At which biaxial strain in the (001) plane does the minimum direct gap of Al5GaAs6 (Pmm2) reach 1.773 eV, within 0.008 eV? Calculations with r2SCAN in VASP 6.6.1 answer this. All crystal structures had been relaxed with PBEsol before these calculations. Runs are possible only at -1.2, 0, +1.2 and +2.4 %.

A first calculation at -1.2 % returns 1.796 eV. Too high: that was the outcome of the first run, made at the end of the available range. With the search now confined to one side, +1.2 % is tried next and gives 1.642 eV. Results at -1.2 % and +1.2 % lie on either side of the target. At 0 %, between them, the value is 1.775 eV. The target of 1.773 eV is met within the tolerance, and the search is complete after three runs.

All runs described above are listed below in the order in which they were made.

```
strain (%),minimum direct gap (eV)
-1.2,1.796
1.2,1.642
0,1.775
```